Matching a required band gap within crystals of space group Fm-3m that contain bromine

The task is to find which of 9 crystals of space group Fm-3m that contain bromine has a band gap of 3.18 eV, within 0.10 eV. We calculate the band gap one candidate at a time with r2SCAN in GPAW. Earlier calculations give the volume per atom of each candidate, as listed below.

| candidate | volume per atom (Å³) |
|---|---|
| Tl3SbBr6 | 39.6 |
| K2TeBrF6 | 23.9 |
| K2TaBr6 | 31.8 |
| Cs2WBr6 | 34.7 |
| CsTlBr3 | 39.9 |
| K2SnBr6 | 33.4 |
| Cs2TeBrF6 | 25.0 |
| Cs3YBr6 | 46.7 |
| Rb3SbBr6 | 43.0 |

Among crystals of space group Fm-3m that contain bromine, those with a larger volume per atom mostly have a larger band gap, according to earlier results. We use this to choose the next candidate.

Starting with Cs2WBr6, we obtain 0.00 eV. That is too low, so the next candidate has a larger volume per atom: Cs3YBr6, at 46.7 Å³. It gives 4.78 eV. The straight line through the two latest results hits the target near a volume per atom of 42.7 Å³. Rb3SbBr6, at 43.0 Å³, is the nearest remaining choice and returns 3.16 eV. This crystal fits the target of 3.18 eV, and the search stops here.